Selecting from crystals of four elements by net spin moment per atom

The aim is to find, among 10 crystals of four elements, a crystal whose net spin moment per atom is 1.463 μB to within 0.050 μB. Candidates are calculated one after another using SCAN in VASP 6.6.1.

Earlier calculations provide the mean nearest-neighbour distance for every candidate, as given in the following table.

| candidate | structure | mean nearest-neighbour distance (Å) |
|---|---|---|
| Sr2NiWO6 | Fm-3m | 2.098 |
| Sr2TiRuO6 | I4/m | 2.097 |
| NbCrCN | R3m | 2.124 |
| Fe2CoNi4Pt | Pmmm | 2.481 |
| AlFeAsN | P3m1 | 2.034 |
| MnFeNi9Pt | P4mm | 2.480 |
| Mn2NiAuSb2 | P-62m | 2.648 |
| MnFeCoNi9 | P4mm | 2.459 |
| Ni2Cu3PtIr3 | P31m | 2.549 |
| LaTiAl2O6 | P-3m1 | 1.921 |

Among crystals of four elements, a larger mean nearest-neighbour distance has in earlier results mostly gone together with a larger net spin moment per atom. The search makes use of this tendency. The search starts with Ni2Cu3PtIr3, and the result is 0.268 μB. Being too low, the last result points to a larger mean nearest-neighbour distance. Mn2NiAuSb2, with 2.648 Å, is calculated next and gives 1.479 μB. With this result inside the tolerance, the crystal is identified and the search stops.